# Which biaxial strain in the (001) plane gives MgTe (rock salt) the right band gap

We want to find the biaxial strain in the (001) plane at which MgTe (rock salt) has a band gap of 0.889 eV, give or take 0.009 eV. To get there, we run r2SCAN in GPAW 26.7.0. The runs are limited to 0, +0.5, +1 and +1.5 %, with nothing in between.

At 0 %, the result is 1.003 eV. Here the first run already used the outermost setting and landed too high. With only one side left to try, we take +0.5 %, and the result is 0.956 eV.

The linear estimate from the last two runs puts the target at about +1.21 %. At +1 %, the nearest option, we get 0.909 eV. Right direction, not enough. Next we try +1.5 %, further along, and get 0.865 eV. At this point there's nothing left to try: +1 % and +1.5 % are neighbours, 0.889 eV lies between their results, and both are outside the tolerance. The nearer one is +1 %, giving 0.909 eV. A linear estimate places the target at about +1.23 %.